Screening crystals that contain indium by effective electron mass

We look for an effective electron mass of 0.341 mₑ, to within 0.010 mₑ, among 15 crystals that contain indium, calculating the candidates one by one with PBE in CP2K 2026.2. The following table summarises what earlier calculations tell us about the band gap of each candidate.

| candidate | structure | band gap (eV) |
|---|---|---|
| ScGaInN3 | P3m1 | 1.38 |
| Lu2GaInO6 | P-3m1 | 1.19 |
| Li2AlInSe4 | I-4 | 2.05 |
| Al3InSb2As2 | Fmm2 | 0.42 |
| Al2InSb3 | P3m1 | 0.43 |
| YInN2 | I4_1/amd | 1.12 |
| ScInO3 | R-3c | 1.92 |
| Ga2InBN4 | Pm | 1.22 |
| Sc5Ga2InN8 | P1 | 1.44 |
| YAlInN3 | P2_1 | 1.96 |
| GaIn4P5 | Imm2 | 0.47 |
| YSc2Al2InN6 | P1 | 2.43 |
| ScGa6InN8 | R-3m | 0.53 |
| Al3In4As7 | C2 | 0.32 |
| GaInHgTe4 | I-4 | 0.70 |

Previous results for crystals that contain indium point to a simple trend, in which those with a larger band gap mostly also have a larger effective electron mass. The choice of candidates follows this trend.

The first candidate is Al2InSb3, and its effective electron mass comes out as 0.037 mₑ.

Since this falls short, the next candidate should have a larger band gap. We take ScInO3, with 1.92 eV, and get 0.345 mₑ.

With this result inside the tolerance, the search has found its crystal after two runs.